### Finding a crystal with a target band gap among crystals that contain gallium

Out of 9 crystals that contain gallium, which has a band gap of 1.295 eV, within 0.050 eV? I computed candidates one after another with LDA in Quantum ESPRESSO. Relaxation was done separately, with PBE+D3(BJ).

The mean atomic mass is already known for each candidate:

```
candidate    structure  mean atomic mass (u)
GaCuBr2Cl2          Cm                  60.7
GaAlN2            P3m1                  31.2
Ga4Te2SeS         P3m1                  80.6
Ga2Au2TeSe3       P3m1                 112.2
Ba2GaAuCl8        P4mm                  68.7
Ga2SeS           P-3m1                  62.6
Ga4Te2SeS           Pm                  80.6
Ga8Te3Se3S2         Pm                  77.6
GaInSeS            R3m                  73.9
```

The choice uses a trend from earlier results for crystals that contain gallium: where the mean atomic mass is higher, the band gap is mostly smaller. Starting with GaInSeS: 0.559 eV. Fell short. Next, GaAlN2, whose mean atomic mass is lower at 31.2 u, gives 1.595 eV. Too high. A higher mean atomic mass should help, so GaCuBr2Cl2 (60.7 u) comes next and yields 0.564 eV. Short answer: no hit. If the results so far and the search rule hold, the wanted crystal should have its mean atomic mass between 31.2 u and 60.7 u, and the untried candidates all lie outside that range. Closest result: GaAlN2 with 1.595 eV.